Find the pressure for which the lattice parameter c of Ta3NbRu4 (I4/mmm) equals 13.386 Å, within 0.020 Å. The calculations use PBE and run in VASP. Calculations are available only at 0, 4, 8, 12 and 16 GPa.

We start at 0 GPa. The result is 13.681 Å. The value so far is too high. We know that pressure usually shortens the lattice parameters. So the next setting is 4 GPa, on the side this points to. It gives 13.594 Å. The last two runs define a straight line. On it, the target lies at roughly 13.6 GPa. The closest setting we can use is 12 GPa, which gives 13.444 Å. By a linear estimate, the target is reached at about 15.1 GPa. We take 16 GPa, the nearest setting. The run gives 13.378 Å. That is within the tolerance, and no further run is needed.